Screening crystals of space group C2/m by formation energy

Which of these 17 crystals of space group C2/m has a formation energy of -1.95 eV/atom, within 0.08 eV/atom? I calculate the formation energy one candidate at a time, with PBE in CP2K 2026.2. From previous calculations, the candidates have the following mean nearest-neighbour distances:

```json
[
  {"candidate": "Hf4ZnPt", "mean nearest-neighbour distance (Å)": 2.887},
  {"candidate": "YSc2In3N6", "mean nearest-neighbour distance (Å)": 2.287},
  {"candidate": "Ti3Bi4O12", "mean nearest-neighbour distance (Å)": 2.015},
  {"candidate": "Sr4NbSbO8", "mean nearest-neighbour distance (Å)": 2.200},
  {"candidate": "LaZrFe4Si4", "mean nearest-neighbour distance (Å)": 2.400},
  {"candidate": "NbVC2", "mean nearest-neighbour distance (Å)": 2.124},
  {"candidate": "V2Cd2O7", "mean nearest-neighbour distance (Å)": 1.824},
  {"candidate": "LuYNi4Si4", "mean nearest-neighbour distance (Å)": 2.442},
  {"candidate": "Sc5Al2N7", "mean nearest-neighbour distance (Å)": 2.125},
  {"candidate": "SnPb5Se2S4", "mean nearest-neighbour distance (Å)": 3.004},
  {"candidate": "Ge3Sn2Se5", "mean nearest-neighbour distance (Å)": 2.834},
  {"candidate": "BaBiO3", "mean nearest-neighbour distance (Å)": 2.314},
  {"candidate": "In2Si2O7", "mean nearest-neighbour distance (Å)": 1.735},
  {"candidate": "Ba2SnPbO6", "mean nearest-neighbour distance (Å)": 2.256},
  {"candidate": "Sr2TaRuO6", "mean nearest-neighbour distance (Å)": 2.117},
  {"candidate": "Lu2Pb2O7", "mean nearest-neighbour distance (Å)": 2.096},
  {"candidate": "LaTaFe4Si4", "mean nearest-neighbour distance (Å)": 2.368}
]
```

Earlier results for crystals of space group C2/m show that those with a larger mean nearest-neighbour distance mostly have a higher formation energy. I use this to choose candidates.

SnPb5Se2S4 comes first. It gives -0.53 eV/atom. The result is above the target, so the next pick has a smaller mean nearest-neighbour distance. That is LaZrFe4Si4, with 2.400 Å, and it gives -0.52 eV/atom. Against expectation, LaZrFe4Si4 ends up further from the target. Other things besides the mean nearest-neighbour distance matter. I carry on. Since the result exceeds the target, V2Cd2O7 follows, with a smaller mean nearest-neighbour distance of 1.824 Å, and yields -1.97 eV/atom. This crystal fits, which ends the search.